Which of these 9 films with (010) faces comes to a work function of 5.29 eV, within 0.07 eV? Each is calculated in turn with PW91 using SIESTA 5.4.2.

The table lists the mean nearest-neighbour distance of every candidate, taken from earlier calculations.

\begin{tabular}{lrrr}
\hline
candidate & crystal structure & film & mean nearest-neighbour distance (Å) \\
\hline
PtIrSi2(010) & P2\_1/m & 7.1 Å & 2.38 \\
Ti2TaSi2Ge(010) & – & 8 Å, Ta at the surface & 2.52 \\
YPt(010) & Pnma & 9.0 Å & 2.86 \\
RuWO4(010) & Cmmm & 6.8 Å & 1.96 \\
TiSiGe(010) & – & 8 Å, Ge at the surface & 2.53 \\
AlMo3(010) & Immm & 4.4 Å & 2.62 \\
V3Ga(010) & Cmmm & 6.2 Å & 2.58 \\
Ti2Si2GeC(010) & – & 8 Å, C at the surface & 2.35 \\
CoAuSi2(010) & Pmn2\_1 & 5.5 Å & 2.35 \\
\hline
\end{tabular}

Among films with (010) faces, a larger mean nearest-neighbour distance has mostly gone with a smaller work function in earlier results, and the search uses this.

Starting with TiSiGe(010), we obtain a work function of 4.35 eV.

Since the value falls short of the target, Ti2Si2GeC(010) follows, with a smaller mean nearest-neighbour distance of 2.35 Å. It yields 3.88 eV.

Against the rule of thumb, Ti2Si2GeC(010) lies further from the target. Other factors than the mean nearest-neighbour distance play a part, and we go on. Since the value falls short of the target, RuWO4(010) follows, with a smaller mean nearest-neighbour distance of 1.96 Å. It yields 5.34 eV.

This crystal is therefore the one sought, and the search ends after three runs.